**Adjusting pressure to reach a chosen volume per atom in SrHfTi2O6 (P4/mmm)**

Using SIESTA with LDA, the search determines the pressure at which the volume per atom of SrHfTi2O6 (P4/mmm) equals 11.024 Å³, within a tolerance of 0.020 Å³. The available settings are 0, 2, 4 and 6 GPa, and runs at any other setting are not possible.

Starting at 2 GPa, the workflow obtains 10.960 Å³. The value obtained so far is too low. Because pressure lowers the volume per atom, the search moves to 0 GPa, which gives 11.064 Å³. Between 0 GPa and 2 GPa, two neighbouring settings, the result crosses the target of 11.024 Å³, although neither run lands within the tolerance. The workflow reports 0 GPa as the closest, with 11.064 Å³, and notes that interpolating linearly between the two results gives about 0.8 GPa.